The search concerns ZrHfCl6 (P312): which pressure gives a density of states near the Fermi level of 0.85 states/eV per atom, within 0.01 states/eV per atom? It is carried out with PBE+D3(BJ) in VASP 6.6.1. Calculations are possible at 0, 1.5, 3, 4.5 and 6 GPa and at no other setting.

The first run is made at 1.5 GPa. Result: 0.78 states/eV per atom. The result falls short of the target. To learn the direction, a second run is made at 0 GPa. It gives 0.85 states/eV per atom. The target is reached within the tolerance, and the search is stopped.